The aim is a band gap of 2.18 eV for GaAs (zinc blende), within 0.08 eV, by changing the share of As replaced by P. Each setting was calculated with GLLB-SC, using GPAW 26.7.0. The structures were not relaxed with the same method. That step had been done with PBEsol beforehand. One thing to be aware of is that the setting cannot be varied freely. Runs are possible at 0, 25, 50, 75 and 100 % and at no other values.

Starting at 0 %, the value is 1.02 eV. Starting at an extreme setting has a useful consequence here: the value was too low, so every remaining candidate lies on the same side. The next run used 25 % and returned 1.47 eV. A straight line through the last two runs reaches the target at about 64 %. The nearest setting available is 75 %, which gives 2.15 eV. That is close enough to 2.18 eV, so no further runs were needed.

For reference, here is every run in the order it was done.

\begin{tabular}{lr}
\hline
share replaced (\%) & band gap (eV) \\
\hline
0 & 1.02 \\
25 & 1.47 \\
75 & 2.15 \\
\hline
\end{tabular}